Finding the biaxial strain in the (001) plane that gives ZnCu7 (P2/m) a chosen volume per atom

The question is which biaxial strain in the (001) plane gives ZnCu7 (P2/m) a volume per atom of 11.976 Å³, with a tolerance of 0.010 Å³. Runs with SevenNet-0 in SevenNet settle it. The setting must come from the list -0.8, 0, +0.8 and +1.6 %, as these are the only values at which a run is possible.

A first calculation at 0 % returns 12.069 Å³. The value so far is too high. Since stretching a crystal usually gives it more volume, the next run moves to -0.8 %, which gives 11.981 Å³. This meets the target 11.976 Å³ within the tolerance and ends the search after two runs.